The maximum zone-centre phonon frequency without LO shift of GaAs (zinc blende) should come to 276.8 cm⁻¹, within 1.0 cm⁻¹. The biaxial strain in the (111) plane that achieves this is sought with PBEsol in GPAW. Runs are possible only at -3, -1.5, 0, +1.5 and +3 %.

Run one: 0 %, giving 267.7 cm⁻¹. The value falls short of the target. To find the direction, a second run is made at +3 %. Result: 261.1 cm⁻¹.

From the last two runs, a linear estimate gives roughly −4.1 %. −3 % is the nearest setting on offer, and it yields 285.2 cm⁻¹. A straight line through the last two runs reaches the target near −0.9 %. The nearest available setting is −1.5 %, which gives 276.9 cm⁻¹. Here the search ends, since the result is within the tolerance.